### Biaxial strain in the (001) plane as a means of setting the strain normal to the plane of RuO4 (C2/c)

At what biaxial strain in the (001) plane does the strain normal to the plane of RuO4 (C2/c) reach 1.00 %, within 0.09 %? We answer this with rev-vdW-DF2 calculations in VASP. Runs are limited to -2, -1, +1 and +2 %, and no intermediate settings are available.

A first calculation is made at −1 % and gives 0.49 %. So far the value is too low. It is known that a crystal that is stretched in a plane usually gets thinner across it. The search therefore moves to −2 %, which gives 1.01 %. The deviation from the target is now within the tolerance. In all, two runs were made. Between the runs, the value 1.00 % itself would correspond to roughly −1.98 %.